Which of the crystals of space group I4mm has the wanted heat capacity at 300 K

We look among 11 crystals of space group I4mm for one with a heat capacity at 300 K of 18.6 J/(K·mol of atoms), within 0.2 J/(K·mol of atoms). Each candidate is calculated separately with PBEsol in VASP. The table below lists the volume per atom for each candidate, taken from earlier calculations.

| candidate | volume per atom (Å³) |
|---|---|
| K4Li4SeS3 | 21.728 |
| MoSiGe | 14.061 |
| TiAlCu | 14.095 |
| Sr4H4BrCl3 | 19.393 |
| CaIrSi3 | 17.138 |
| ZrIrSi3 | 15.856 |
| ZrHf2C2N | 12.097 |
| K3NaMg4Sb4 | 30.371 |
| VSiGe | 13.387 |
| LaIrSi3 | 17.785 |
| Ti2NbCN2 | 9.937 |

Among crystals of space group I4mm, a larger volume per atom has so far mostly gone with a higher heat capacity at 300 K. This guides the choice of the next candidate.

Our first candidate, K3NaMg4Sb4, gives 24.5 J/(K·mol of atoms). The value exceeds the target. Next is TiAlCu, with a smaller volume per atom, namely 14.095 Å³. The calculation gives 23.5 J/(K·mol of atoms). The value exceeds the target, so Ti2NbCN2, with a smaller volume per atom of 9.937 Å³, comes next and gives 18.7 J/(K·mol of atoms). We have found the crystal we were looking for, after three runs.